The task is to find, among 13 crystals of space group I-4m2 that contain arsenic, one with a minimum direct gap of 1.9 eV, within 0.1 eV. Candidates are calculated one by one with HSE06 in VASP 6.6.1. The crystal structures were relaxed beforehand with a different method, r2SCAN.

Candidates and their known mean atomic mass:

```
candidate   mean atomic mass (u)
Ga2BAsP2                    47.9
In3Sb2As                   110.5
Al3Sb2As                    66.6
Al2InAs2N                   55.4
In3SbAs2                   102.7
Ga3Sb2As                    87.9
AlIn2Sb2As                  95.8
Al2GaAs2P                   50.8
Ga2InAsP2                   65.2
Al2GaSbAs2                  65.9
AlIn2As2P                   72.9
Al3As2P                     43.6
Ga3SbAs2                    80.1
```

The choice rests on earlier results for crystals of space group I-4m2 that contain arsenic. In these, the minimum direct gap mostly falls as the mean atomic mass rises.

The first candidate is In3SbAs2. Its minimum direct gap comes out at 0.2 eV. Since the result is too low, the next candidate has a lower mean atomic mass. This is Al2InAs2N, with 55.4 u. Its result: 0.3 eV. The value falls short. The choice moves to a lower mean atomic mass: Al3As2P, at 43.6 u. It gives 2.5 eV. From the last two results, a straight line gives a mean atomic mass of about 46.8 u. The candidate Ga2BAsP2, at 47.9 u, is nearest. It gives 1.2 eV. Summary of the search. Expected range of the mean atomic mass: 43.6 u to 47.9 u. Untried candidates in that range: none. Closest result: Al3As2P, with 2.5 eV. The search ends without finding the wanted crystal.